### Search over biaxial strain in its plane for a target film height of Pt3TeSe3S2 (single layer)

We search for the biaxial strain in its plane that brings the film height of Pt3TeSe3S2 (single layer) to 2.747 Å ± 0.009 Å, using PBEsol in VASP 6.6.1. Runs are restricted to -2, -1, 0, +1 and +2 %, with no intermediate settings possible.

A first calculation at 0 % returns 2.795 Å.

The value is too high, but a single point gives no direction. At -2 % the result is 2.891 Å.

A straight line through the two latest results crosses the target at roughly +1.0 %. With +1 % as the nearest available setting, the run gives 2.749 Å.

With the result this close to 2.747 Å, within the tolerance, no further runs are needed. The search took three runs.